For Li6AsP (P-6m2), the biaxial strain in the (10-10) plane giving a volume per atom of 16.497 Å³ within 0.060 Å³ is located with SCAN calculations in VASP. Runs are restricted to 0, +1.5, +3 and +4.5 %, and no other settings can be used.

A first run is made at 0 %, giving 15.237 Å³.

It is known that stretching a crystal usually gives it more volume. With the current value too low, +1.5 % was therefore chosen next, and 15.646 Å³ was obtained.

From a straight line through the last two results, the target is expected at about +4.6 %. The run at +4.5 %, the nearest possible, gives 16.482 Å³.

This is within the tolerance, and the search ends.